# Identifying a crystal with a given band gap among crystals that contain calcium

We sought to identify which of 11 crystals that contain calcium has a band gap of 5.870 eV, to within 0.200 eV, by calculating the band gap of one candidate at a time with PBE in Quantum ESPRESSO 7.5. Earlier calculations provide the formation energy of each candidate. These are collected in the following table.

\begin{tabular}{lr}
\hline
candidate & formation energy (eV/atom) \\
\hline
CaNi2O4 (I4\_1/a) & -1.37 \\
CaZn3O4 (Amm2) & -1.72 \\
Ca2HfSnO6 (Amm2) & -2.69 \\
CaMgF4 (Pmmn) & -3.66 \\
Ca2Sn2Pb3Sb (P-4m2) & -0.36 \\
CaV2As2 (P-3m1) & -0.60 \\
CaZnCdTe3 (P3m1) & -0.72 \\
Ca2SbPSe6 (Fm-3m) & -0.45 \\
CaMgF4 (Cmcm) & -3.67 \\
CaRu2Ge2 (I4/mmm) & -0.49 \\
CaYGaO4 (I4mm) & -2.68 \\
\hline
\end{tabular}

In previous work on crystals that contain calcium, crystals with a higher formation energy were found for the most part to have a smaller band gap. This observation informed the order in which candidates were examined.

For the first candidate, Ca2HfSnO6, the calculation gave 3.049 eV. To raise the value, a candidate with a lower formation energy was selected. CaMgF4 (Cmcm), with -3.67 eV/atom, gave 5.838 eV. This crystal thus satisfies the target of 5.870 eV and concludes the search.